# Candidates among crystals that contain titanium with a prescribed density of states near the Fermi level

Sought: a crystal among 12 crystals that contain titanium whose density of states near the Fermi level is 0.37 states/eV per atom, within 0.03 states/eV per atom. The density of states near the Fermi level is obtained with r2SCAN in the unnamed plane-wave code, for one candidate at a time. Earlier calculations provide the mean nearest-neighbour distance of every candidate. The values are shown below.

| candidate | structure | mean nearest-neighbour distance (Å) |
|---|---|---|
| Ti4InSnC2 | P-6m2 | 2.3432 |
| TiTa3C4 | Cmmm | 2.2105 |
| Ti2TaC2N | P-3m1 | 2.1599 |
| TiAl2Ag | I-4m2 | 2.7614 |
| TiGa2Ag | P-6m2 | 2.7678 |
| Ti2Ni | P-3m1 | 2.5768 |
| TiMo | R-3m | 2.6792 |
| HfTi2C3 | Immm | 2.1908 |
| Ti2PtMoSi4 | Pm | 2.4678 |
| TiCuIrW | P4mm | 2.6126 |
| TiAl4Cu | I4/mmm | 2.6336 |
| TiNbMo2 | P2/m | 2.7196 |

In the earlier results for crystals that contain titanium, the density of states near the Fermi level was mostly higher for crystals whose mean nearest-neighbour distance is larger. This trend guided the order in which candidates were examined.

The first candidate is TiTa3C4, and its density of states near the Fermi level comes out as 0.29 states/eV per atom.

Since the value is too low, a candidate with a larger mean nearest-neighbour distance is chosen. Ti4InSnC2 (2.3432 Å) gives 0.36 states/eV per atom.

The target of 0.37 states/eV per atom is matched within the tolerance by this crystal, and the search was closed after two runs.